## Adjusting the pressure to reach a set mean nearest-neighbour distance in KI (rock salt)

At which pressure does the mean nearest-neighbour distance of KI (rock salt) come to 3.43 Å, within 0.02 Å? This was determined from PBE calculations performed in CP2K. Runs are available at 0, 2, 4, 6 and 8 GPa and at no other settings.

The search started at 0 GPa, where the value obtained was 3.58 Å. The next setting, 2 GPa, was selected on physical grounds: the value so far was too high, and pressure usually brings the atoms closer together. This run gave 3.43 Å. The result is within the tolerance, and no further runs were needed. In total the search took two runs.